This memo reports a search for the share of Ag replaced by Cu at which Ag4SO (P-43m) has a mean nearest-neighbour distance of 2.1539 Å, to within 0.0100 Å. All runs use MACE-MPA-0 in MACE. Only the following settings can be checked: 0, 25, 50 and 100 %.

Run 1 was made at 50 % and gave 1.9911 Å.

Too low. With only one point the direction is unclear, so 0 % was tried next, giving 2.1482 Å. Since this is within tolerance, the search ends after two runs.